For Y2ZnPt (P4/mmm), we are looking for the biaxial strain in the (001) plane that gives a Fermi velocity of 4.44 ×10⁵ m/s within 0.02 ×10⁵ m/s. Each run is a PW91 calculation in FLEUR MaX-R8.1. The crystal structures were relaxed beforehand with PBE. The available settings are -0.5, 0, +0.5 and +1 %, and nothing in between can be run.

At +0.5 %, the starting point, the result is 4.68 ×10⁵ m/s.

Too high so far. To see which way the value moves, we ran a second point at +1 % and got 4.78 ×10⁵ m/s.

A linear estimate from the last two runs points to about -0.70 %. The nearest available setting is -0.5 %, and it gives 4.45 ×10⁵ m/s.

This meets the target of 4.44 ×10⁵ m/s within the tolerance, and the search is finished.

The runs above are summed up in the table that follows, in the order we ran them.

| strain (%) | mean Fermi velocity (×10⁵ m/s) |
|---|---|
| 0.5 | 4.68 |
| 1 | 4.78 |
| -0.5 | 4.45 |